Finding the biaxial strain in the (001) plane that gives Al3B5C (Amm2) the wanted strain normal to the plane

To find the biaxial strain in the (001) plane that brings the strain normal to the plane of Al3B5C (Amm2) to 0.44 %, within a tolerance of 0.08 %, a sequence of PET-OMAD-S calculations was run with UPET. It should be kept in mind that the available settings are limited to -3, -1.5, +1.5 and +3 %.

Starting at -1.5 %, one obtains 0.25 %.

The result so far was too low, and since a crystal that is stretched in a plane usually gets thinner across it, the next run used -3 %, which gave 0.64 %. The target of 0.44 % falls between the results for -3 % and -1.5 %, two neighbouring settings, and since neither is within the tolerance, the search concluded without a match. The closest result is that of -1.5 %, at 0.25 %, while a straight line between the two points meets the target at about -2.2 %.